# Minimum optical phonon frequency of AgGaS2 (I-42d) as a function of biaxial strain in the (110) plane

Calculations with PBEsol in the unnamed code are used to find the biaxial strain in the (110) plane that gives AgGaS2 (I-42d) a minimum optical phonon frequency of 37.1 cm⁻¹, with a tolerance of 0.1 cm⁻¹. Runs are available at -3, -1.5, 0, +1.5 and +3 % and at no intermediate or further settings.

At 0 %, the first calculation gives 35.0 cm⁻¹.

The result is too low. A second run at +1.5 % is needed to see the direction of the change and gives 36.8 cm⁻¹.

The direction was right, but a larger step is needed. At +3 %, the result is 37.1 cm⁻¹.

This meets the target within the tolerance. The search stops here, with three runs made in total.